Among 16 sheets that contain tellurium, we looked for an electron affinity of 3.12 eV, within 0.06 eV. The electron affinity was computed with HSE06@PBE in GPAW for one candidate at a time. The crystal structures had been relaxed beforehand with PBE.

Earlier calculations provide the band gap for all candidates. The table lists them.

| candidate | band gap (eV) |
|---|---|
| SnSb2Te4 | 0.85 |
| Ge2SnSb6Te12 | 1.04 |
| GeSn2Sb6Te12 | 0.94 |
| GeBiSbTe2Se2 | 1.25 |
| TeO2 | 3.70 |
| Zr2Hf2Te3Se3S2 | 0.62 |
| Ge4TeSe3 | 1.44 |
| AlInCdTe4 | 0.85 |
| Ge4TeSe2S | 1.47 |
| GaSb3Te4Se2 | 0.91 |
| Ga3TeSe2 | 2.43 |
| GeBiSbTe3Se | 1.14 |
| SnTe | 1.01 |
| GaSbTe3 | 0.45 |
| As2Te3 | 0.95 |
| Pt2TeS3 | 1.81 |

For sheets that contain tellurium, earlier results show that the electron affinity is mostly smaller where the band gap is larger. The search made use of this.

We began with AlInCdTe4, which gives 4.04 eV. The result exceeds the target. Ga3TeSe2, with its larger band gap of 2.43 eV, gives 3.59 eV. To lower the result, we chose TeO2, whose band gap is larger (3.70 eV). This gives 3.14 eV. Its value matches 3.12 eV within the tolerance, so this crystal is the one we looked for.